Finding the biaxial strain in the (0001) plane that gives CrFeCo4Ge2 (R-3m) a chosen strain normal to the plane

At which biaxial strain in the (0001) plane does the strain normal to the plane of CrFeCo4Ge2 (R-3m) reach 1.32 %, to within 0.10 %? Calculations with PBEsol in VASP are used to find out. Calculations can be run only at the following settings: -2, -1, +1 and +2 %.

The search starts at +2 %. The result there is -1.11 %. As things stand the result is too low. We know that a crystal that is stretched in a plane usually gets thinner across it, and this points towards +1 %. That setting gives -0.58 %. The last two points, joined by a straight line, reach the target at about -2.6 %. The closest available setting, -2 %, gives 1.37 %. That is close enough to the target to count, and the search ends here.